To find a crystal among 12 crystals of four elements whose band gap equals 4.18 eV within 0.20 eV, we calculated the band gap candidate by candidate using HSE06 in VASP. The structures entering the calculations were taken from an earlier relaxation with PBEsol. The known values of the mean atomic mass for the candidates are collected in the following table.

\begin{tabular}{lr}
\hline
candidate & mean atomic mass (u) \\
\hline
CaTi2PbO6 (P4/mmm) & 43.9 \\
TaNbPN (P1) & 79.7 \\
ScCr2CuSe6 (R3) & 68.6 \\
LaAl2BiO6 (I-42m) & 49.8 \\
YAl4GaN6 (Cm) & 29.2 \\
KYHf2O6 (Amm2) & 58.1 \\
Al2InAsP2 (P3m1) & 50.9 \\
SrTi2SnO6 (P4/mmm) & 39.8 \\
LiGa2AgTe4 (I-4) & 95.6 \\
TiSi2SnO8 (I-4m2) & 29.2 \\
LiCuBrCl (P3m1) & 46.5 \\
AlFeAs2O6 (R3m) & 32.9 \\
\hline
\end{tabular}

Earlier results for crystals of four elements link a higher mean atomic mass to a smaller band gap in most cases, and this tendency served as a guide in choosing among them.

The first candidate, LaAl2BiO6, gives a band gap of 3.69 eV. As the value lies below the target, the search continued with CaTi2PbO6, which has a lower mean atomic mass of 43.9 u and gives 2.69 eV. Against the rule of thumb, CaTi2PbO6 yields a value further from the target, so the mean atomic mass alone cannot account for the trend. We continued with the candidates still left. As the value lies below the target, the search continued with YAl4GaN6, which has a lower mean atomic mass of 29.2 u and gives 4.06 eV. Its value matches the target of 4.18 eV within the tolerance, so this is the crystal that was sought.